The aim is to find, among 10 crystals that contain tantalum, a crystal with a maximum zone-centre phonon frequency without LO shift of 735.62 cm⁻¹, allowing 30.00 cm⁻¹. Calculations with AM05 in SIESTA 5.4.2 are done for one candidate after another.

Earlier calculations give the mean nearest-neighbour distance of each candidate, as listed in the following table.

| candidate | mean nearest-neighbour distance (Å) |
|---|---|
| TaV2 (cubic Laves) | 2.64 |
| Li2TaSbO6 (R-3) | 1.98 |
| TaGe2Pb (Pmm2) | 2.66 |
| Mg2TaAlO6 (Fm-3m) | 2.03 |
| TaAlCo2 (P4/mmm) | 2.50 |
| Ba2ScTaO6 (P4/mmm) | 2.16 |
| TaGe (zinc blende) | 2.50 |
| TaC (rock salt) | 2.22 |
| Ta2C (CdI2 type) | 2.17 |
| KCaZrTaO6 (F-43m) | 2.16 |

Within crystals that contain tantalum, earlier results link a larger mean nearest-neighbour distance to a lower maximum zone-centre phonon frequency without LO shift in most cases, which offers a guide for the search.

For TaAlCo2, the first candidate, the calculated maximum zone-centre phonon frequency without LO shift is 357.46 cm⁻¹.

Since the value is too low, we move to a crystal with a smaller mean nearest-neighbour distance, namely Ba2ScTaO6 at 2.16 Å. Its result is 751.82 cm⁻¹.

The search thus ends with this crystal, which matches the target of 735.62 cm⁻¹ within the tolerance. In total it took two runs.